This part searches for a value of the pressure that brings the volume per atom of Al6C3N2 (R-3m) to 10.80 Å³. Results within 0.03 Å³ count as a match. The method is r2SCAN, and the program is VASP 6.6.1. Runs are possible only at the following settings: 0, 3, 6 and 12 GPa.

At 0 GPa, the first run gives 11.17 Å³. So far the result is too high. Since pressure lowers the volume per atom, the next setting should be 3 GPa. The run with 3 GPa gives 10.99 Å³. Following a straight line through the last two points, the target lies near 6.2 GPa. The next run is therefore at 6 GPa. It gives 10.82 Å³. The target of 10.80 Å³ is met within the tolerance. The search took three runs.